Calculations with LDA in VASP are used to find a biaxial strain in the (0001) plane for MnTe (NiAs type). At that setting, the volume per atom should equal 17.02 Å³ within 0.04 Å³. The choice of setting is limited. A run can be made at -1.2, 0, +1.2 and +2.4 % only.

We begin at +1.2 %. The result is 17.57 Å³. So far the result is too high. It is known that stretching a crystal usually gives it more volume. The search therefore moves to 0 %. The value there is 17.27 Å³. On a linear estimate, the target lies at about −1.0 %. The nearest setting we can use is −1.2 %. There the value is 17.00 Å³. This lies within the tolerance of the target, so the search ends.